**IrMoO5 (Amm2): setting the density by changing the biaxial strain in the (001) plane**

At which biaxial strain in the (001) plane does the density of IrMoO5 (Amm2) reach 6.76 g/cm³, within 0.03 g/cm³? Calculations with LDA in SIESTA answer this. Only the values -2.4, -1.2, 0, +1.2 and +2.4 % can be sampled in the calculations.

The starting point is 0 %. It gives 6.90 g/cm³. The last value was too high. It is known that stretching a crystal usually lowers its density. This points to +2.4 % as the next setting. The run gave 6.65 g/cm³. The last two runs, joined by a straight line, point to about +1.3 %. At +1.2 %, the nearest available setting, the result is 6.77 g/cm³. This result lies close enough to the target of 6.76 g/cm³. The search stops after three runs.

Below is the full list of runs, in the order in which they were made.

```
strain (%)  density (g/cm³)
0                      6.90
2.4                    6.65
1.2                    6.77
```